We have 10 crystals of two elements and want the one with a minimum direct gap of 2.1 eV, allowing 0.1 eV. The minimum direct gap is calculated with r2SCAN+rVV10 in VASP for one candidate at a time. The crystal structures had been relaxed with PBEsol before these calculations. Before starting, here is the mean atomic mass of every candidate:

| candidate | mean atomic mass (u) |
|---|---|
| LiO (P-62m) | 11.47 |
| RuGe (P2_13) | 86.85 |
| SnO2 (fluorite) | 50.24 |
| CsI3 (Pnma) | 128.40 |
| Si7Sn5 (Cm) | 65.85 |
| Ga2Se3 (P6_122) | 75.27 |
| GeO2 (P3_121) | 34.88 |
| ZnS (P6_3mc) | 48.72 |
| GaN (rock salt) | 41.87 |
| YbH2 (Pnma) | 58.36 |

We pick candidates with one trend in mind. In earlier results for crystals of two elements, a higher mean atomic mass mostly came with a smaller minimum direct gap. First we calculate GeO2 and obtain 4.0 eV. Too high. Next is Ga2Se3, whose mean atomic mass is higher, at 75.27 u. Its result is 1.6 eV. A straight line through the last two results puts the target at a mean atomic mass of about 66.86 u. Of the remaining candidates, Si7Sn5 (65.85 u) comes nearest, and it gives 0.5 eV. This goes against the rule of thumb: Si7Sn5 takes us further from the target. Clearly the mean atomic mass is not the only factor, and the search goes on. Since we are below the target, we move to a lower mean atomic mass and try GaN, with a mean atomic mass of 41.87 u. This gives 3.4 eV. A linear estimate gives a mean atomic mass of about 52.62 u for the target. The nearest remaining candidate is SnO2 (50.24 u), which gives 2.0 eV. That meets the target of 2.1 eV within the tolerance, so this is the crystal we wanted.